The task is to find, among 12 crystals that contain sulfur, a crystal whose density is 4.152 g/cm³ to within 0.100 g/cm³. Candidates are computed one by one with PBE in GPAW 26.7.0. We already have the mean atomic mass for all candidates. These values are listed here.

```
candidate	structure	mean atomic mass (u)
LiMn2S4	spinel	35
K2Sn2CS	P3m1	60
CrAgSeS	R3m	68
Ge4SeS3	Cm	58
ZnCr2S4	spinel	43
KMg2AsS	I-4m2	39
Cd3TeSeS	P3m1	96
GaCuS2	P6_3/mmc	49
CaMgCuS3	P-62m	37
Cd3HgSeS3	P3m1	89
Zn4SO3	P-43m	43
CuAsS	Pnma	57
```

In earlier results for crystals that contain sulfur, candidates with a higher mean atomic mass have mostly had a higher density, which points the search in a useful direction. We calculate Cd3TeSeS first and obtain 5.261 g/cm³. The value exceeds the target, so we turn to a crystal with a lower mean atomic mass. For CrAgSeS, at 68 u, the result is 5.642 g/cm³. This is a step in the wrong direction: CrAgSeS departs from the target despite the rule of thumb. So the mean atomic mass does not decide everything, and we carry on. To bring the value down, we pick KMg2AsS, whose mean atomic mass of 39 u is lower. This yields 2.163 g/cm³. Fitting a straight line to the last two results gives a mean atomic mass of about 56 u for the target. The best match left is CuAsS, with 57 u, and it gives 4.705 g/cm³. From a straight line through the last two results, the target should lie at a mean atomic mass of about 53 u. Among the remaining crystals, GaCuS2 is closest with 49 u. Its result is 4.087 g/cm³. This result is within the tolerance of the target value, so the search stops, having needed five runs.